On the pressure required for a given band gap in BiClO (P4/nmm)

Using GPAW and HSE06@PBE, a series of runs was performed on BiClO (P4/nmm) to locate the pressure at which its band gap equals 3.79 eV within 0.01 eV. The geometries were taken from an earlier relaxation performed with PBE+D3(BJ). Only the following settings can be computed: 0, 2, 4 and 6 GPa.

Starting at 0 GPa, the calculation returns 3.63 eV. With the first run at the outermost setting and its value too low, only settings on the opposite side are left to consider. The next run, at 2 GPa, gives 3.67 eV. The last step went in the right direction but not far enough, so the next run is at 6 GPa, which gives 3.79 eV. This value meets the target within the tolerance, and the search is therefore complete.